Our goal is a volume per atom of 11.188 Å³ for TaNb2VO8 (P2/m), within 0.006 Å³, and the setting we can change is the biaxial strain in the (100) plane. We find it by running PBEsol calculations in SIESTA. Before we look for an answer, keep in mind that calculations can only be run at a fixed set of settings, namely -1.5, -1, -0.5 and 0 %.

The search starts at 0 %, where the result is 11.312 Å³. At this point the result is too high. Here a basic fact helps us: stretching a crystal usually gives it more volume. Following it, we choose −0.5 % for the next run and obtain 11.272 Å³. The last two runs define a straight line, and that line reaches the target near −1.55 %. The closest setting on offer is −1.5 %. It gives 11.184 Å³. This is within the tolerance, so we stop. In total the search needed three runs.